Out of 12 crystals of four elements, I looked for one with a minimum direct gap of 1.13 eV, within 0.04 eV. Each candidate was calculated in turn using r2SCAN+rVV10 in VASP. Prior to the calculations reported here, each structure was relaxed with PBE+D3(BJ).

The table below gives the mean atomic mass of every candidate, which was known beforehand.

| candidate | structure | mean atomic mass (u) |
|---|---|---|
| CuBiI2Br2 | P2/m | 114.36 |
| Ga6In2TeSe7 | P3m1 | 83.02 |
| ZrHf2Se4S2 | Cm | 92.02 |
| Mo4Te2Se5S | Pm | 88.83 |
| AuBiAsBr | R3m | 140.19 |
| WMoSe2S2 | R3m | 83.64 |
| Sc3BiTe4Se2 | R3m | 101.22 |
| AgAuIBr | P3m1 | 127.91 |
| WMo3SeS7 | P3m1 | 64.59 |
| NaBH4O4 | P2_1/c | 10.18 |
| Bi4Te4SeS | C2/m | 145.74 |
| ScBi2SbS6 | R3m | 77.70 |

Earlier results for crystals of four elements show that those with a higher mean atomic mass mostly have a smaller minimum direct gap, and this was used to guide the choice of candidates.

For the first candidate, WMoSe2S2, the minimum direct gap is 1.59 eV. As this is too high, a crystal with a higher mean atomic mass was needed, and ZrHf2Se4S2, at 92.02 u, gives 0.94 eV. The last two results give a linear estimate of about 89.57 u for the mean atomic mass. Among those left, Mo4Te2Se5S comes nearest at 88.83 u, and its result is 1.12 eV. This lies close enough to the target of 1.13 eV, so the search ended with this crystal after three runs.